Among 10 crystals of space group P6_3/mmc, we looked for a crystal with a maximum atomic spin moment of 1.85 μB, within 0.10 μB. Each candidate was calculated separately with r2SCAN in VASP 6.6.1. Before these calculations, the structures were relaxed with PBE.

The table below gives the density of states near the Fermi level for each candidate, taken from calculations made earlier.

```
candidate	DOS within 0.2 eV of the Fermi level (states/eV per atom)
BaVS3	0.5
MnPtGe	0.4
Ce3Al	2.1
VHI	0.8
InCoNi	1.1
BaVSe3	0.5
MnGaPt	0.3
MnNiGe	0.6
TiCuBi	0.6
TiHI	0.9
```

For crystals of space group P6_3/mmc, earlier results had shown that the density of states near the Fermi level and the maximum atomic spin moment mostly moved in opposite directions, with a higher density of states near the Fermi level giving a smaller maximum atomic spin moment. We relied on this when choosing.

The search began with InCoNi. Its maximum atomic spin moment was calculated as 1.53 μB. Since the value was too low, the next candidate had a lower density of states near the Fermi level. This was TiHI, with a density of states near the Fermi level of 0.9 states/eV per atom, and it gave 1.60 μB. Because the last result was too low, VHI, with a lower density of states near the Fermi level of 0.8 states/eV per atom, was calculated next and gave 2.61 μB. The search ended without a match. From the results so far and the rule that guided the search, the wanted crystal was expected to have a density of states near the Fermi level between 0.8 states/eV per atom and 0.9 states/eV per atom, but none of the untried candidates fell in that range. The closest result was that of TiHI, at 1.60 μB.